Search among chlorine-doped crystals for a set maximum gap near the Fermi level

This entry records a search among 13 chlorine-doped crystals for one with a maximum gap near the Fermi level of 6.011 eV, within 0.200 eV. Candidates are calculated one after another with PBEsol, using VASP.

Earlier calculations give the following distance to the site's neighbours for the candidates:

| candidate | crystal structure | defect | mean distance to neighbours (Å) |
|---|---|---|---|
| ZnS | zinc blende | Cl-doped, cell of 32 atoms | 2.5422 |
| MgZn3O4 | P3m1 | Cl-doped, cell of 32 atoms | 2.3639 |
| In2CdSe4 | P-42m | Cl-doped, cell of 28 atoms | 2.6951 |
| Bi2Sb2Te3Se3 | – | Cl-doped, sheet, cell of 20 atoms | 3.1629 |
| Sn3Se2S4 | – | Cl-doped, sheet, cell of 27 atoms | 2.7708 |
| Pb3SeS2 | I4/mmm | Cl-doped, cell of 30 atoms | 3.1314 |
| MgCd2SeS2 | Cm | Cl-doped, −2.4% biaxial strain in the (11-20) plane, cell of 24 atoms | 2.6657 |
| CdSe | zinc blende | Cl-doped, cell of 32 atoms | 2.7864 |
| Cd2HgS3 | I-4m2 | Cl-doped, cell of 30 atoms | 2.7615 |
| K3SbSe4 | R3c | Cl-doped, cell of 32 atoms | 3.1618 |
| LiF | wurtzite | Cl-doped, cell of 36 atoms | 2.2540 |
| NbNO | P2_1/c | Cl-doped, cell of 24 atoms | 2.3802 |
| AlF3 | R-3c | Cl-doped, cell of 32 atoms | 2.1883 |

In earlier results for chlorine-doped crystals, those with a larger distance to the site's neighbours have mostly had a smaller maximum gap near the Fermi level. This trend, which holds for chlorine-doped crystals, is used to guide the choice. The first calculation, for Cl-doped Cd2HgS3, gives a maximum gap near the Fermi level of 0.409 eV. The value is below the target. The next candidate has a smaller distance to the site's neighbours: Cl-doped AlF3, at 2.1883 Å, which gives 6.019 eV. This crystal is therefore the one that was looked for, and no further candidates need checking.